This search concerns Ga2In2Se3S (P3m1) and its volume per atom. The target is 25.771 Å³, with a tolerance of 0.070 Å³. The setting to vary is the biaxial strain in the (0001) plane, and the runs use PBE+D3(BJ) in the unnamed code. Runs can be carried out at -2, -1, 0, +1 and +2 % and at no other settings.

The first setting tried is 0 %. The calculation gives 25.968 Å³. The current value is too high. From physics, stretching a crystal usually gives it more volume. The search therefore moves to -1 %. This run gives 25.617 Å³. No available setting meets the target. The results for -1 % and 0 % lie on either side of 25.771 Å³. Both miss the tolerance. The closest is -1 %, which gives 25.617 Å³. Straight-line interpolation puts the target at about -0.6 %.